In this exercise, the biaxial strain in the (0001) plane is varied until the mean nearest-neighbour distance of BaSb2O6 (P-31m) equals 2.083 Å within 0.001 Å. The values are calculated with PBEsol using Quantum ESPRESSO. Calculations are available only at the following settings: -0.8, 0, +0.8 and +1.6 %.

Starting at 0 %, we obtain 2.089 Å. Because stretching a crystal usually moves its atoms apart, a result that is too high tells us on which side of the current setting to look. The next run uses −0.8 % and yields 2.083 Å. The result is within the tolerance, so the target of 2.083 Å is met and no further runs are needed.